We search 11 films with (11-20) faces for an electron affinity of 4.54 eV, within 0.06 eV, using LDA calculations in GPAW 26.7.0, one candidate after another. The crystal structures were relaxed beforehand with PBE, a different method from the one used for these values. The table below lists the band gap of every candidate, taken from earlier calculations.

| candidate | crystal structure | film | band gap (eV) |
|---|---|---|---|
| ZnBeO2(11-20) | P3m1 | 8.9 Å | 2.348 |
| In3SbP2(11-20) | P3m1 | 8.7 Å | 0.826 |
| ZnTe(11-20) | wurtzite | 4.4 Å | 2.815 |
| Al2PN(11-20) | R3m | 3.5 Å | 2.737 |
| CuCl(11-20) | wurtzite | 7.7 Å | 1.371 |
| Ga2PN(11-20) | P3m1 | 5.3 Å | 0.884 |
| AlIn2AsP2(11-20) | P3m1 | 4.2 Å | 1.838 |
| Mg3TeSeS(11-20) | P3m1 | 8.6 Å | 2.142 |
| Pb2TeSe(11-20) | R-3m | 9.0 Å | 1.001 |
| AlGaSbP(11-20) | R3m | 6.2 Å | 0.153 |
| GaInP2(11-20) | R3m | 8.1 Å | 1.302 |

To pick the next candidate, we use a trend seen in earlier results for films with (11-20) faces: a larger band gap mostly comes with a smaller electron affinity.

As a first candidate, AlIn2AsP2(11-20) gives 3.88 eV. The result is too low, so the search moves to a smaller band gap. For In3SbP2(11-20), with 0.826 eV, the value is 4.31 eV. A straight line through the last two results puts the target at a band gap of about 0.285 eV. Among the candidates left, AlGaSbP(11-20) comes nearest (0.153 eV), and it gives 5.10 eV. No untried candidate has a band gap between 0.153 eV and 0.826 eV, which is where the results so far and the search rule place the wanted crystal. With that, the search is over after three runs. The nearest value came from In3SbP2(11-20): 4.31 eV.